# Screening crystals of space group R3m by volume per atom

Which of 12 crystals of space group R3m has a volume per atom of 14.370 Å³, within 0.900 Å³? I calculated the volume per atom for one candidate at a time, using PET-OMAD-S in UPET 0.3.1. Each candidate's mean atomic mass is known beforehand and listed here.

\begin{tabular}{lr}
\hline
candidate & mean atomic mass (u) \\
\hline
NbGaGeC & 61.8 \\
GeSn2C2 & 66.8 \\
BaSrAsI & 106.7 \\
NaScTeS & 56.9 \\
Si13Ge & 31.3 \\
NaBiTe2 & 121.8 \\
Li4In2CdPd & 59.5 \\
CdSnSeS & 85.5 \\
ZrTiCN & 41.3 \\
SiSn2C & 69.4 \\
Al2PN & 24.7 \\
BePbAsP & 80.5 \\
\hline
\end{tabular}

For crystals of space group R3m, earlier results show a larger volume per atom mostly in those with a higher mean atomic mass. The search follows this.

I started with BaSrAsI. Its volume per atom comes out as 37.442 Å³. Above the target. Si13Ge has a lower mean atomic mass, 31.3 u, and gives 20.201 Å³. The value is too high, so a lower mean atomic mass is needed. Al2PN, at 24.7 u, gives 14.952 Å³. This crystal is the one being sought, so the search ends after three runs.